Using SIESTA with PBE, several runs were made to find the pressure at which SnC5N8 (I-4) has a minimum direct gap of 1.355 eV, allowing a difference of 0.004 eV. For the relaxation of the crystal structures, PBEsol was used, a different method from the one behind these values. No settings other than 0, 3, 6 and 9 GPa can be used in the calculations.

The first run, at 0 GPa, gives 1.285 eV. Since the first result was too low and it came from the setting at the very end of the range, the search had to move in the only direction left. This led to 3 GPa, which gave 1.325 eV. A straight line through the last two runs reaches the target at about 5.2 GPa. The nearest setting available is 6 GPa, which gives 1.354 eV. With this value inside the tolerance, the search is finished.